Can one of 11 crystals that contain sodium reach a maximum zone-centre phonon frequency without LO shift of 129 cm⁻¹? A match within 30 cm⁻¹ counts. We test candidates one after another with MACE-MPA-0, run in MACE 0.3.16.

Earlier calculations give the volume per atom of each candidate. The table lists them.

\begin{tabular}{lrr}
\hline
candidate & structure & volume per atom (Å³) \\
\hline
Na2TeO4 & Cmcm & 16.157 \\
NaTlCl3 & Fm-3m & 34.508 \\
Na7LiO4 & C2/m & 15.777 \\
Na3Tl2Ag3Se4 & Cm & 28.587 \\
NaLuBiI & P4/mmm & 31.578 \\
NaCa2Sb3O10 & P4/mmm & 14.486 \\
Na2LiNbO4 & P-6m2 & 12.859 \\
Na3CuI4 & P-43m & 41.000 \\
Cs2NaLaCl6 & P4/mmm & 35.304 \\
Na3Cu5O4 & Cm & 14.385 \\
Na2La2SeO3 & Imm2 & 22.231 \\
\hline
\end{tabular}

Earlier results give a useful hint, at least for crystals that contain sodium. The volumes per atom and maximum zone-centre phonon frequencies without LO shift mostly move in opposite directions. So a candidate with a larger volume per atom likely has a lower maximum zone-centre phonon frequency without LO shift. First up is Na3Cu5O4, with a maximum zone-centre phonon frequency without LO shift of 629 cm⁻¹. To bring the value down, we need a larger volume per atom. NaLuBiI has 31.578 Å³ and gives 164 cm⁻¹. A straight line through the last two results puts the target at a volume per atom of about 32.872 Å³. Of the crystals left, NaTlCl3 comes closest, at 34.508 Å³. It gives 235 cm⁻¹. The rule of thumb fails for NaTlCl3. Its result lies further off. Clearly the volume per atom is not the only factor, so the search goes on. To bring the value down, we need a larger volume per atom. Na3CuI4 has 41.000 Å³ and gives 144 cm⁻¹. That is close enough to 129 cm⁻¹. The search among the crystals ends here.